### Finding the strain along [010] under uniaxial stress at which Mo4Te4Se3S (Pm) reaches a target volume per atom

At which strain along [010] under uniaxial stress does the volume per atom of Mo4Te4Se3S (Pm) come to 22.47 Å³, within 0.02 Å³? This was determined from rev-vdW-DF2 calculations in Quantum ESPRESSO 7.5. Only the settings -2.4, -1.6, -0.8 and 0 % are accessible in the present set of runs.

At 0 %, the initial calculation yields 22.69 Å³.
At this stage the result was too high. It is known that stretching a crystal usually gives it more volume, so -0.8 % was chosen next, giving 22.58 Å³.
A straight line through the last two runs reaches the target at about -1.60 %. The nearest available setting, -1.6 %, gives 22.48 Å³.
The result agrees with the target of 22.47 Å³ within the tolerance, so the search stopped here.

A full record of the runs, kept in the order of execution, is given in the table below.

```
strain (%),volume per atom (Å³)
0,22.69
-0.8,22.58
-1.6,22.48
```